The strain along [110] under uniaxial stress at which the volume per atom of Sr2TiNbO6 (P4/mmm) reaches 12.73 Å³, within 0.01 Å³, is determined from PET-MAD-S 1.6 calculations performed with UPET. The search was confined to the discrete settings 0, +0.8, +1.6 and +2.4 %.

The first run, at +1.6 %, gives 12.68 Å³.

The current value was too low. Given that stretching a crystal usually gives it more volume, a run at +2.4 % was carried out, and 12.73 Å³ was found. This result is within the tolerance, so the search was concluded.